Here the search runs over 9 crystals of three elements: the aim is a volume per atom of 10.3 Å³, within 0.6 Å³, and each candidate is calculated on its own with PET-OMat-S in UPET.

The candidates and their known values of mean atomic mass are these:

```
candidate	structure	mean atomic mass (u)
AlNi6Bi	Pmm2	74
InAgAu3	P3m1	163
ZrMnNi2	Amm2	66
Ga6InN7	R-3m	45
ScAl2N3	Immm	23
FeCoNi	C2/m	58
Pb5TeSe4	R-3m	148
ZnCd3S4	Cm	66
ZrNiP2	P4/nmm	53
```

Earlier results for crystals of three elements show that those with a higher mean atomic mass mostly have a larger volume per atom as well, which helps to guide the choice. First up is ZrNiP2: its volume per atom comes out at 14.5 Å³. To bring the value down, the next choice has a lower mean atomic mass: ScAl2N3, at 23 u, giving 9.6 Å³. To bring the value up, the next choice has a higher mean atomic mass: Ga6InN7, at 45 u, giving 10.2 Å³. That settles it: this is the crystal that meets the target of 10.3 Å³.